We look for the biaxial strain in the (0001) plane at which ScMn6Si3Sn3 (P-6m2) has a mean nearest-neighbour distance of 2.5393 Å. A difference of 0.0020 Å is allowed. The runs use PBEsol in VASP. The available settings are -1.2, 0, +1.2 and +2.4 %. Runs at any other setting are not possible.

At 0 %, the first run gives 2.5559 Å. From physics we know that stretching a crystal usually moves its atoms apart. The current value is too high, so we move to -1.2 %. The result is 2.5396 Å. That is within the tolerance, so the search stops here.